This search determines which of 11 crystals of four elements reaches a Young's modulus of 124.4 GPa within 7.0 GPa. The Young's modulus is obtained with PET-OMAD-S in UPET 0.3.1, for one candidate per run.

For each candidate, the mean nearest-neighbour distance from earlier calculations is as follows.

| candidate | mean nearest-neighbour distance (Å) |
|---|---|
| Mg2SiGeN4 (Pc) | 1.859 |
| NaMoSO (R3m) | 2.263 |
| InAgPBr (P2/m) | 2.661 |
| YScIn2N4 (R-3m) | 2.317 |
| Ga5SbAs2P2 (R3m) | 2.412 |
| Nb2Fe2SbAs (P-4m2) | 2.492 |
| BeCdTeSe (Pmm2) | 2.422 |
| HfNb3CN3 (Pm-3m) | 2.212 |
| Na2Mg3P2S (P4/mmm) | 2.614 |
| Cd2SiSnP4 (I-4) | 2.362 |
| GaIn3Cd2O8 (R-3m) | 2.101 |

Among crystals of four elements, a larger mean nearest-neighbour distance has mostly gone with a lower Young's modulus in earlier results. The next candidate is chosen on this basis.

The first candidate is BeCdTeSe. Its Young's modulus is 62.9 GPa. The value is too low. NaMoSO, with its smaller mean nearest-neighbour distance of 2.263 Å, is calculated next and yields 127.0 GPa. This crystal is the one sought, and the search ends.